**Comparing films with (11-20) faces against a target surface energy**

This brief searches 11 films with (11-20) faces for one whose surface energy is 0.54 J/m², to within 0.10 J/m². Each candidate is calculated in turn with PET-MAD-S 1.6, using UPET 0.3.1.

For each candidate, the mean nearest-neighbour distance is already available from earlier calculations.

| candidate | crystal structure | film | mean nearest-neighbour distance (Å) |
|---|---|---|---|
| SrSi2(11-20) | R-3m | 7.8 Å | 2.5954 |
| TaNbC(11-20) | P3m1 | 7.8 Å | 2.1189 |
| Pb2SeS(11-20) | P3m1 | 4.2 Å | 2.7154 |
| GePb3C2(11-20) | P3m1 | 7.8 Å | 2.3045 |
| Cr2CO(11-20) | P-6m2 | 5.4 Å | 1.9156 |
| Si3C(11-20) | R3m | 6.6 Å | 1.9669 |
| SrAlGa(11-20) | P-6m2 | 10.9 Å | 2.8076 |
| VMoN2(11-20) | P-6m2 | 8.5 Å | 2.0372 |
| YB2(11-20) | P6/mmm | 11.5 Å | 2.0872 |
| Li4CuAuSb2(11-20) | R3m | 6.8 Å | 2.6236 |
| WMoC(11-20) | P3m1 | 4.6 Å | 2.0660 |

Earlier results indicate that, for films with (11-20) faces, the surface energy is mostly lower where the mean nearest-neighbour distance is larger. The choice of candidates follows this pattern.

The search begins with Cr2CO(11-20). Its surface energy is 2.22 J/m². To bring the value down, the search moves to a larger mean nearest-neighbour distance. With 2.3045 Å, GePb3C2(11-20) is chosen, and it gives 0.67 J/m². Too high. A larger mean nearest-neighbour distance should help, so SrSi2(11-20) (2.5954 Å) comes next and yields 0.99 J/m². For SrSi2(11-20), the result moved away from the target. This shows that the mean nearest-neighbour distance is not the whole story. The search goes on from here. Since the value is too high, we turn to Pb2SeS(11-20), with a larger mean nearest-neighbour distance of 2.7154 Å. The result is 0.22 J/m². A linear estimate from the last two results places the target near a mean nearest-neighbour distance of 2.6655 Å. The closest remaining candidate is Li4CuAuSb2(11-20) (2.6236 Å), which yields 0.55 J/m². This crystal meets the target within the tolerance, which ends the search after five runs.